For Ge2BiSbTe5 (Cm), which share of Te replaced by Se brings the formation energy to -0.1718 eV/atom, within 0.0080 eV/atom? We calculate it with PBEsol, using VASP 6.6.1. Any run has to use one of 0, 20, 60, 80 and 100 %. Settings in between are not available.

We start at 80 % and get -0.2088 eV/atom. The value falls short, but one run gives no direction. At 20 % we get -0.1084 eV/atom. Fit a straight line to the last two results and the target lands at roughly 58 %. At 60 %, the nearest setting, we get -0.1744 eV/atom. The result matches -0.1718 eV/atom within the tolerance, which ends the search after three runs.